# Tuning the strain normal to the plane of Al2CuRh (P4/mmm) through the biaxial strain in the (001) plane

To find the biaxial strain in the (001) plane at which Al2CuRh (P4/mmm) attains a strain normal to the plane of 3.0 %, within 0.3 %, we performed a series of PET-OMAD-S calculations with UPET. Since runs are possible only at -2, -1, +1 and +2 %, the answer is restricted to these values.

The first calculation, at −1 %, gives 1.6 %.
It is known that a crystal that is stretched in a plane usually gets thinner across it. As the current result was too low, this pointed to −2 % as the next setting, and the run there gave 3.2 %.
At −2 %, the value of 3.2 % meets the target of 3.0 %, after two runs in total.